The biaxial strain in the (001) plane at which Ge2Sb2Te5 (Cm) attains a volume per atom of 31.2 Å³, within 0.1 Å³, is sought through calculations with PBEsol in GPAW. The runs are restricted to 0, +1, +2 and +3 %.

At 0 % the result is 29.8 Å³. It is known that stretching a crystal usually gives it more volume. As the value obtained so far is too low, +2 % is chosen next and yields 30.7 Å³. A linear estimate places the target at about +3.1 %. The run at the nearest setting, +3 %, yields 31.2 Å³. This is within the tolerance of the target, and the search ends.

The runs described above are listed below in the order performed.

```json
[
  {"strain (%)": 0, "volume per atom (Å³)": 29.8},
  {"strain (%)": 2, "volume per atom (Å³)": 30.7},
  {"strain (%)": 3, "volume per atom (Å³)": 31.2}
]
```